One candidate at a time, PET-OMat-S calculations in UPET 0.3.1 give the volume per atom of 11 crystals that contain iron, until one reaches 11.307 Å³ within 0.200 Å³. The mean atomic mass of each candidate is already known and is listed below.

<table>
<tr><th>candidate</th><th>mean atomic mass (u)</th></tr>
<tr><td>FeNi3Si2 (Amm2)</td><td>48.02</td></tr>
<tr><td>FeMo3 (R-3m)</td><td>85.92</td></tr>
<tr><td>LaFeTe3 (cubic perovskite)</td><td>115.51</td></tr>
<tr><td>FeNi3 (Pmmm)</td><td>57.98</td></tr>
<tr><td>Fe2CoPd (R-3m)</td><td>69.26</td></tr>
<tr><td>Mn2Fe3Co3 (Pmm2)</td><td>56.78</td></tr>
<tr><td>MnFeNi (I4mm)</td><td>56.49</td></tr>
<tr><td>FeRuBi2O6 (R3)</td><td>67.09</td></tr>
<tr><td>AlFeNiRu (F-43m)</td><td>60.65</td></tr>
<tr><td>Ti2FeSeS2 (C2)</td><td>49.11</td></tr>
<tr><td>Be5Al4Fe2 (C2/m)</td><td>24.06</td></tr>
</table>

In crystals that contain iron, the volume per atom is mostly larger when the mean atomic mass is higher, as earlier results show. The search uses this trend to pick candidates. Calculation of AlFeNiRu comes first and gives 12.652 Å³. To lower the result, the search moves to a lower mean atomic mass, choosing MnFeNi (56.49 u). Its result is 11.316 Å³. With this value inside the tolerance, the crystal is the one sought, and the workflow finishes after two runs.